### Finding the biaxial strain in the (0001) plane that gives GaInSe2 (P3m1) a wanted mean nearest-neighbour distance

I ask at which biaxial strain in the (0001) plane the mean nearest-neighbour distance of GaInSe2 (P3m1) reaches 2.576 Å, within 0.001 Å, and answer it with PBE+D3(BJ) calculations in GPAW 26.7.0. I can only run calculations at the following settings: -0.75, 0, +0.75 and +1.5 %.

The first run, at 0 %, gives 2.563 Å. I next try +1.5 %, because the current value is too low and stretching a crystal usually moves its atoms apart. The run gives 2.575 Å. The result falls inside the tolerance, and I stop the search at this point.